The question is which pressure brings the volume per atom of Hf2TiO6 (P-3m1) to 10.07 Å³, within 0.03 Å³. Runs with r2SCAN in the unnamed code are used to find it. The calculations are available only at the following settings: 0, 5, 10, 15 and 20 GPa.

At 0 GPa, the result is 10.27 Å³. It is known that pressure lowers the volume per atom. With the current value too high, this fixes the side on which the next setting lies. The run at 10 GPa gave 9.92 Å³. Drawing a straight line through the last two points places the target near 5.7 GPa. At 5 GPa, the nearest setting, the result is 10.08 Å³. The run at 5 GPa gives 10.08 Å³, which meets the target. In total, three runs were needed.